Adjusting the Young's modulus of PtAs2 (Pa-3) by varying the share of Pt replaced by Pd

We look for the share of Pt replaced by Pd that brings the Young's modulus of PtAs2 (Pa-3) to 155 GPa within 3 GPa, calculating with PET-OMAD-S in UPET 0.3.1. We can perform runs at 0, 25, 50, 75 and 100 %, but at no other settings.

Starting at 0 %, the result is 196 GPa. The value obtained at the extreme setting used first is too high. This leaves only the settings on one side to be examined, beginning with 25 %, for which the calculation gives 183 GPa. A straight line through the last two runs reaches the target at about 79 %. The nearest available setting is 75 %, which gives 157 GPa. The deviation from the target is now within the tolerance. The search therefore ends after three runs.

To close the protocol, the runs are listed below in the same order in which they were made.

```
share replaced (%),Young's modulus (GPa)
0,196
25,183
75,157
```